# Selection from crystals of space group P3m1 by minimum direct gap

The question was which of 12 crystals of space group P3m1 has a minimum direct gap of 1.313 eV, within 0.050 eV. The minimum direct gap was calculated with LDA in ABINIT 10.8.3, for one candidate at a time. The calculations were done on structures that had previously been relaxed with PBEsol. Below, each candidate is given with its mean atomic mass, which was known in advance.

```
candidate	mean atomic mass (u)
BeCdTeSe	82.0
ZnCd2Se3	87.9
Ca2BiCl	81.1
NaLi5P2	15.0
Ca2AsCl	47.6
Ca2SbCl	59.3
Al7GaN8	23.2
MgCdTeSe	85.8
Zn2SeS	60.4
Al2AsP	40.0
Hf2Si3C5	50.1
Ca2PCl	36.6
```

The candidates were chosen with the help of earlier results for crystals of space group P3m1, in which a higher mean atomic mass mostly goes together with a smaller minimum direct gap. The first candidate taken was Ca2BiCl, and its minimum direct gap came out as 0.882 eV. To bring the result up, Ca2SbCl was taken next, as its mean atomic mass of 59.3 u is lower. It gave 1.254 eV. Too low, so the search moved to a lower mean atomic mass, choosing Hf2Si3C5 at 50.1 u. It gave 1.280 eV. With this value the target of 1.313 eV is reached within the tolerance, and this crystal was taken as the answer after three runs.